The goal is a crystal with a minimum direct gap of 2.76 eV, within 0.07 eV, from a pool of 17 crystals that contain molybdenum. Calculations with optB88-vdW, run in CP2K, check the candidates one by one. Earlier calculations supply one number per candidate, the mean nearest-neighbour distance:

| candidate | mean nearest-neighbour distance (Å) |
|---|---|
| Mo2TeSe3 (P3m1) | 2.5991 |
| WMoTe2Se2 (P-6m2) | 2.6628 |
| MoO3 (Pnma) | 1.7756 |
| W2Mo2TeSe7 (Pm) | 2.5776 |
| MoTe3O12 (R-3) | 1.9689 |
| MoSe2 (P6_3/mmc) | 2.5679 |
| WMo3Te8 (P-6m2) | 2.7671 |
| WMoS4 (Cm) | 2.4186 |
| W2Mo2Te5S3 (Pm) | 2.5632 |
| WMoTe2Se2 (P3m1) | 2.6410 |
| MoS2 (P6_3/mmc) | 2.4330 |
| WMoS4 (P-6m2) | 2.4228 |
| MoTeS (R3m) | 2.5640 |
| MoSe2 (R3m) | 2.5648 |
| Mo2Te3S (Imm2) | 2.6622 |
| Ta2MoO8 (Cmm2) | 1.8816 |
| BaMo2Se2O11 (Cmc2_1) | 1.8300 |

Among crystals that contain molybdenum, a larger mean nearest-neighbour distance has mostly gone with a smaller minimum direct gap in earlier results, and the search uses this to pick candidates.

For Ta2MoO8, the first candidate, the result is 1.44 eV. The value is below the target, so the next choice is MoO3, with a smaller mean nearest-neighbour distance of 1.7756 Å, and it gives 2.72 eV. This is the crystal the search was looking for, found after two runs.